The task is to find, among 14 crystals of space group P4/mmm that contain lead, a crystal whose volume per atom is 22.3 Å³ within 0.6 Å³. We use PBEsol in VASP and calculate one candidate after the other. For every candidate, the mean atomic mass is known in advance. Here are the values:

| candidate | mean atomic mass (u) |
|---|---|
| La2SnPbO6 | 69.97 |
| LuPb2AsS6 | 85.67 |
| RuSnPb2O6 | 73.02 |
| SrZr2PbO6 | 57.33 |
| Hf2SnPbO6 | 77.89 |
| VPbSeO2 | 73.82 |
| InPbTe2 | 144.31 |
| Pb2SeS | 131.36 |
| Ti2SnPbS6 | 61.40 |
| SrCa2PbO | 78.20 |
| GaPb2SbO6 | 70.19 |
| Cd7Pb | 124.26 |
| Ba2TiPbO6 | 62.57 |
| La2ZnPbO6 | 64.64 |

Earlier results tell us something useful here: among crystals of space group P4/mmm that contain lead, the volume per atom is mostly larger when the mean atomic mass is higher. The choice of candidates follows this trend.

We start with RuSnPb2O6. Its volume per atom is 12.8 Å³.

Too low. Next is Cd7Pb, whose mean atomic mass is higher, at 124.26 u. Its result is 22.4 Å³.

This lies within the tolerance of the target, so we have found our crystal.